Screening crystals of space group P4mm for a target density

Goal: a density of 6.02 g/cm³, within 0.30 g/cm³, among 13 crystals of space group P4mm. Candidates are run singly with PBEsol in the unnamed code.

Each candidate's mean atomic mass is known in advance:

| candidate | mean atomic mass (u) |
|---|---|
| BiFeO3 | 62.6 |
| LaPt3Si | 150.4 |
| SnSe | 98.8 |
| AlCu3 | 54.4 |
| MgO | 20.2 |
| BaTiO3 | 46.6 |
| Al3Cu | 36.1 |
| SrZrO3 | 45.4 |
| Sc3Al | 40.5 |
| PbTiO3 | 60.6 |
| LaWN3 | 73.0 |
| NaCl | 29.2 |
| SrFe3 | 63.8 |

Earlier results for crystals of space group P4mm show that those with a higher mean atomic mass mostly have a higher density. This guides the choice of the next candidate.

Starting with BiFeO3, the calculated density is 7.92 g/cm³.

Sc3Al follows, chosen for its lower mean atomic mass of 40.5 u. Result: 3.21 g/cm³.

Linear estimate: mean atomic mass near 53.7 u. The nearest remaining candidate, AlCu3 at 54.4 u, gives 7.54 g/cm³.

The last two results, joined by a straight line, point to a mean atomic mass of about 49.5 u. Next is BaTiO3 (46.6 u): 6.12 g/cm³.

Search complete: BaTiO3, with 6.12 g/cm³, after four runs.